The task is to find, among 8 crystals of four elements, one whose electronic permittivity equals 4.8 within 0.1. Each candidate is calculated in turn with VASP 6.6.1 at the PBEsol level. The band gap of each candidate is known from earlier calculations and is listed in the following table.

```
candidate            band gap (eV)
RbTiAgO3 (C2/c)              1.794
HfTiPb2O6 (I4/m)             2.124
BaCaTi2O6 (Imm2)             2.274
Mg4ZrSnO8 (P2/m)             3.491
LaY2Cu3O6 (C2/m)             2.531
Na3Li3Br2Cl4 (C2/m)          4.795
MgCdSeS (Cm)                 1.498
Ba2ZrHfO6 (I4/m)             3.283
```

The choice is guided by earlier results for crystals of four elements, in which the electronic permittivity is mostly lower where the band gap is larger.

1. The first candidate is Mg4ZrSnO8, and its electronic permittivity comes out as 3.7.
2. Too low a value calls for a smaller band gap, and LaY2Cu3O6, with 2.531 eV, is calculated next, yielding 5.0.
3. As the value lies above the target, Ba2ZrHfO6 is selected, having a larger band gap of 3.283 eV. It gives 4.8.

This crystal is accordingly taken as the one that was looked for, and no further crystals are examined.